# How the biaxial strain in the (001) plane can be chosen to give Si3GeSn2N8 (Pm) a required mean nearest-neighbour distance

This section shows how the biaxial strain in the (001) plane needed for a mean nearest-neighbour distance of 1.8119 Å in Si3GeSn2N8 (Pm) can be found by calculation. We accept a deviation of 0.0004 Å and use PET-OMat-S in UPET. The available settings are limited to 0, +0.75, +1.5 and +2.25 %, and the answer must be sought among these.

We begin at 0 % and obtain 1.8107 Å. Our result is too low, and we use what is known to decide the next step. As stretching a crystal usually moves its atoms apart, the appropriate setting is +0.75 %. With it we obtain 1.8128 Å. This search finds no suitable setting. The target of 1.8119 Å lies between the results of the neighbouring settings 0 % and +0.75 %, and both are outside the tolerance. The result of +0.75 %, 1.8128 Å, is the closer one. If we draw a straight line between the two results, it reaches the target at about +0.43 %.